At which shear strain between [001] and [010] does the mean nearest-neighbour distance of CrFePdPt (Pmm2) come to 2.6297 Å, within 0.0007 Å? This is determined by calculations with CHGNet 0.3.0 in the chgnet package. The search is confined to 0, +1.12, +2.25 and +3.38 %, since runs are possible at these settings only.

The initial calculation is made at +3.38 % and returns 2.6161 Å. Setting +1.12 % was chosen next. The first run, at the end of the available range, had given a value below the target, which leaves only settings on one side. The run with +1.12 % gives 2.6255 Å. A straight line through the last two runs reaches the target at about +0.1 %. The nearest available setting, 0 %, gives 2.6300 Å. The search ends here, since the result is close enough to the target. Total: three runs.